# Biaxial strain in the (001) plane and the band gap of Si (diamond)

For Si (diamond), we look for the biaxial strain in the (001) plane at which the band gap equals 1.046 eV within a tolerance of 0.020 eV. The answer is found by running LAK calculations in VASP at several settings. Calculations in this data set can be run only at -3.6, -2.4, -1.2 and 0 %, and no intermediate settings are available.

Starting at 0 %, the value obtained is 1.186 eV.
The search began at one end of the settings, where the result turned out too high. Only one direction was left open after that, and the following run, at -2.4 %, gave 0.891 eV.
A straight line through the last two runs reaches the target at about -1.1 %. The nearest available setting is -1.2 %, and the run there gives 1.042 eV.
The result falls within the tolerance around the target 1.046 eV, which ended the search after three runs.